For ZrHfIn2Si2 (P-3m1), the pressure is sought that yields a mean nearest-neighbour distance of 2.762 Å, with a tolerance of 0.003 Å. Answers are obtained from PET-OMAD-S calculations carried out with UPET 0.3.1. The set of settings at which runs were possible comprises 0, 2, 4, 6 and 8 GPa and no others.

A first calculation is made at 0 GPa, giving 2.793 Å.

The value obtained so far is too high. Since pressure usually brings the atoms closer together, the next run used 4 GPa, which gave 2.760 Å.

This value lies within the tolerance, and the search therefore ends after two runs.

From the interpolated results, exactly 2.762 Å corresponds to a setting of about 3.76 GPa.